The aim is to find which of 9 crystals of space group P3m1 has an elastic constant C11 of 66 GPa, to within 2 GPa. The elastic constant C11 is calculated with PBE in CP2K, one candidate at a time. Values of the mean nearest-neighbour distance for all candidates, obtained in earlier calculations, are collected in the table below.

| candidate | mean nearest-neighbour distance (Å) |
|---|---|
| B3AsPN | 1.805 |
| Cd2SeS | 2.607 |
| Cd2TeSe | 2.736 |
| GePb2C | 2.479 |
| GaInP2 | 2.455 |
| GaInAs2 | 2.560 |
| Zn2SeS | 2.395 |
| Pb2SeS | 2.939 |
| ZnCdHgS3 | 2.476 |

Earlier results for crystals of space group P3m1 show that those with a larger mean nearest-neighbour distance mostly have a lower elastic constant C11. This trend, which holds for crystals of space group P3m1, guides the choice of candidates. The first candidate is Zn2SeS, with an elastic constant C11 of 103 GPa. Too high, so the search moves to a larger mean nearest-neighbour distance. GaInAs2, at 2.560 Å, yields 93 GPa. The value is too high. A crystal with a larger mean nearest-neighbour distance is taken next, Cd2SeS (2.607 Å), and gives 71 GPa. Since the result exceeds the target, Cd2TeSe is chosen next for its larger mean nearest-neighbour distance of 2.736 Å. Its value is 57 GPa. The search ends here without a result. By the rule applied and the data gathered, the mean nearest-neighbour distance of the wanted crystal ought to lie between 2.607 Å and 2.736 Å. No remaining candidate has a value in this window. The closest approach was 71 GPa, for Cd2SeS.